Transverse speed of sound across crystals that contain gallium: locating a target value

The search covers 14 crystals that contain gallium, looking for a transverse speed of sound of 4.4 km/s with a tolerance of 0.1 km/s. Each candidate is calculated separately with PET-MAD-S 1.6 in UPET.

The mean atomic mass of each candidate is already known and listed below.

| candidate | structure | mean atomic mass (u) |
|---|---|---|
| AlGa2In3N6 | Cm | 49.58 |
| Al5GaSb4As2 | Pm | 70.13 |
| AlGa2P2N | Cm | 40.40 |
| Sc2Ga2InN5 | R-3m | 41.42 |
| AlGa3SbP3 | Pmm2 | 56.35 |
| Al2Ga3InN6 | P31m | 38.50 |
| Al3GaSb2As2 | P3m1 | 68.00 |
| GaBSbAs | Pmm2 | 69.30 |
| GaIn2S3 | Immm | 65.92 |
| CaGa2Sb2 | R-3m | 84.61 |
| Ga3In2P5 | Cm | 59.37 |
| YAl4GaN6 | Cm | 29.22 |
| AlGa2As2P | I-4m2 | 57.87 |
| Ga4SbAsP2 | Pmm2 | 67.19 |

The choice is guided by earlier results for crystals that contain gallium: in these, a higher mean atomic mass mostly comes with a lower transverse speed of sound.

GaIn2S3 comes first and gives 2.3 km/s.

Since the result falls short of the target, the next choice is YAl4GaN6, whose mean atomic mass of 29.22 u is lower. It yields 4.6 km/s.

From a linear estimate, the target should correspond to a mean atomic mass of about 32.41 u. Next is Al2Ga3InN6, whose mean atomic mass of 38.50 u is nearest to that, giving 4.4 km/s.

This crystal is the one sought, which ends the search after three runs.